**How to set the thickness of a film with (11-20) faces so that AlGaIn2P4 (P3m1) reaches a chosen ionisation energy**

The question is at which thickness of a film with (11-20) faces the ionisation energy of AlGaIn2P4 (P3m1) reaches 5.52 eV, within 0.02 eV. I answered it with PBE calculations in VASP 6.6.1. For this one, runs can be done at 4, 6.1, 8.1 and 10.1 Å and nowhere in between.

Starting at 4 Å, the run gives 5.72 eV.

Too high on the first try, and that try was already at one end of the range. So the remaining candidates all lie on one side, and the next run uses 8.1 Å, giving 5.53 eV.

That is within the tolerance, so the search stops here.